**Finding the strain along [11-20] under uniaxial stress at which GaInSb2 (P3m1) reaches a target mean nearest-neighbour distance**

The task is set for GaInSb2 (P3m1). At which strain along [11-20] under uniaxial stress does its mean nearest-neighbour distance come to 2.686 Å, within 0.001 Å? Calculations with PET-OMAD-S in UPET 0.3.1 are used to answer this. Only the settings -3, -2, -1 and 0 % are available for runs.

At 0 %, a first value of 2.698 Å is obtained. The present value is too high. The side to search is set by a known relation: stretching a crystal usually moves its atoms apart. Accordingly -1 % is used. It yields 2.694 Å. The last two runs are joined by a straight line. It meets the target at about -3.0 %. At -3 %, the nearest setting, 2.686 Å is found. The tolerance is met, so no further runs are needed.